Searching crystals that contain platinum for a wanted maximum atomic spin moment

Which of 9 crystals that contain platinum has a maximum atomic spin moment of 3.54 μB, within 0.10 μB? The maximum atomic spin moment is calculated with PBE in the unnamed code, one candidate at a time.

Known from earlier calculations, the volume per atom of each candidate is given in the following table.

| candidate | structure | volume per atom (Å³) |
|---|---|---|
| MnCoPd3Pt3 | P-4m2 | 14.839 |
| CoPtSi | P3m1 | 13.371 |
| MnFe2Pd7Pt2 | Pmm2 | 14.850 |
| FePt | R-3m | 14.117 |
| MnPtF6 | R-3 | 14.555 |
| TiAl2CoPt2 | Amm2 | 14.289 |
| Ni3Pt | Fm-3m | 12.323 |
| VCrCd2Pt2 | R3m | 20.203 |
| CoNi2Pt | C2/m | 12.296 |

Earlier results for crystals that contain platinum show that those with a larger volume per atom mostly have a larger maximum atomic spin moment, and this guides the choice. As a first candidate, TiAl2CoPt2 gives 0.12 μB. That is too low, so the next candidate should have a larger volume per atom: VCrCd2Pt2, with 20.203 Å³. It gives 3.51 μB. Here the search ends, since this is the crystal we wanted.